For ZnTe (zinc blende), the Young's modulus depends on share of Zn replaced by Hg. Which value gives 53 GPa, within 1 GPa? PBEsol calculations in VASP 6.6.1 decide. Only a limited set of settings is available. It consists of 0, 25, 50, 75 and 100 %.

The search begins at 0 %, with a result of 63 GPa.

At the end of the range, the first run gave a value that is too high. That leaves settings on one side only. Next is 50 %, which gives 47 GPa.

A straight line through the last two runs reaches the target near 31 %. The closest available setting is 25 %. It gives 54 GPa.

This is within the tolerance. The search ends.